Choosing one of the crystals of space group P2_1/m by its formation energy

Among 16 crystals of space group P2_1/m, I searched for the one whose formation energy is -0.55 eV/atom, with a tolerance of 0.10 eV/atom. I calculated the formation energy for each candidate in turn using PBE in Quantum ESPRESSO.

I started from earlier calculations of the mean nearest-neighbour distance, which I collected for all candidates in this table:

| candidate | mean nearest-neighbour distance (Å) |
|---|---|
| Sn3Te2 | 3.0942 |
| Si2GeN4 | 1.7579 |
| SrSO3 | 1.7652 |
| BiSb | 2.9910 |
| HfSnO4 | 2.0483 |
| LaLuO3 | 2.2280 |
| Y2O3 | 2.2621 |
| Ti3CN2 | 2.1223 |
| NiPtSiGe | 2.3592 |
| Pt2SiGe | 2.4577 |
| Ti2Ni2SiGe | 2.4223 |
| Sn3Se2 | 2.8453 |
| HfVO4 | 1.8582 |
| TiVO4 | 1.7958 |
| LaAsO3 | 1.9560 |
| ZrTiO4 | 1.9770 |

I chose the next candidate based on earlier results for crystals of space group P2_1/m, where a larger mean nearest-neighbour distance usually comes with a higher formation energy.

1. For Y2O3, the first candidate, I got a formation energy of -3.50 eV/atom.
2. Since the result was below the target, I moved to a larger mean nearest-neighbour distance and tried Sn3Te2 (3.0942 Å), which gave -0.09 eV/atom.
3. Using the last two results for a linear estimate, I expected the target at a mean nearest-neighbour distance of about 2.9820 Å. Among the remaining crystals, BiSb with 2.9910 Å was the nearest, and its result was 0.01 eV/atom.
4. The result of BiSb went against the trend I had assumed, which means the mean nearest-neighbour distance does not explain everything. I continued with the remaining candidates. To bring the result down, I went to Sn3Se2, which has a smaller mean nearest-neighbour distance (2.8453 Å). Its result was -0.19 eV/atom.
5. The straight line through the two most recent results meets the target at a mean nearest-neighbour distance of about 2.5830 Å. The nearest candidate still left was Pt2SiGe (2.4577 Å), which gave -0.57 eV/atom.

So the answer is Pt2SiGe, with -0.57 eV/atom. This took five runs.